For Al2Ga4Sb2PN3 (Pm), we search for the strain along [001] under uniaxial stress that yields a volume per atom of 18.38 Å³, allowing a deviation of 0.01 Å³. Each trial is a calculation with PBEsol in the unnamed code. For this question we are restricted to runs at 0, +0.8, +1.6 and +2.4 %.

The search opens with a run at 0 %, and the result is 18.19 Å³.

The result up to this point is too low. It is known that stretching a crystal usually gives it more volume, so the setting has to be shifted accordingly, and with +1.6 % the calculation gives 18.31 Å³.

Drawing a straight line through the two latest results, we expect the target near +2.53 %. We therefore run at +2.4 %, the closest setting available, and obtain 18.38 Å³.

This meets the target of 18.38 Å³ within the tolerance, and so the search is finished.

The runs described above are gathered in the table that follows, arranged in the order in which they were performed.

```
strain (%),volume per atom (Å³)
0,18.19
1.6,18.31
2.4,18.38
```